From a set of 12 crystals that contain titanium, a crystal with a formation energy of -3.02 eV/atom, within 0.10 eV/atom, is to be found. For this, r2SCAN calculations in GPAW 26.7.0 are carried out on one candidate after another.

The table below lists the mean nearest-neighbour distance of each candidate, as obtained in earlier calculations.

```
candidate           mean nearest-neighbour distance (Å)
HfTiSe4 (Cmmm)                                    2.560
TiWC (P3m1)                                       2.119
Sr2TiNbO6 (P4/mmm)                                2.135
TiPd (R-3m)                                       2.744
Ti3VSi8 (Amm2)                                    2.479
ZrTiSi2 (Pmn2_1)                                  2.536
TiAg (CsCl type)                                  2.828
YTiAl2O6 (R3)                                     1.956
HfTiSi3Ge (Cm)                                    2.544
Ti3AlGe (Pm-3m)                                   2.518
Zr6HfTiN8 (P2/m)                                  2.251
TiTaAl6 (Cmmm)                                    2.702
```

For crystals that contain titanium, the formation energy is mostly higher where the mean nearest-neighbour distance is larger, according to earlier results. This relation informs the selection.

The search starts with Ti3VSi8, for which the calculation gives -0.47 eV/atom. Since the value exceeds the target, the next candidate should have a smaller mean nearest-neighbour distance. The calculation for YTiAl2O6, whose mean nearest-neighbour distance is 1.956 Å, gives -3.27 eV/atom. A linear estimate through the last two points indicates a mean nearest-neighbour distance of about 2.003 Å for the target. The remaining candidate nearest to this is TiWC, at 2.119 Å, which gives -0.56 eV/atom. No remaining candidate has a mean nearest-neighbour distance in the range indicated by the search, from 1.956 Å to 2.119 Å, and the search is therefore closed. That range follows from the results so far together with the rule applied throughout. Of the crystals computed, YTiAl2O6 came closest, with -3.27 eV/atom.